Here I looked for the share of S replaced by Se that gives NaBiS2 (I4_1/amd) a lattice parameter a of 5.8099 Å, allowing a deviation of 0.0100 Å. All runs used LDA in VASP. One thing to be aware of is that the setting cannot be varied freely. Runs are possible at 0, 25, 50, 75 and 100 % and at no other values.

The first run, at 50 %, gives 5.6986 Å. That lies below the target, and from one run there is no way to know the right direction. So I checked 75 %, and it gives 5.7529 Å.

The direction was right and the step too small, so the next run goes further, to 100 %, with the result 5.8066 Å. Since this is within the tolerance, the search is finished, with three runs in total.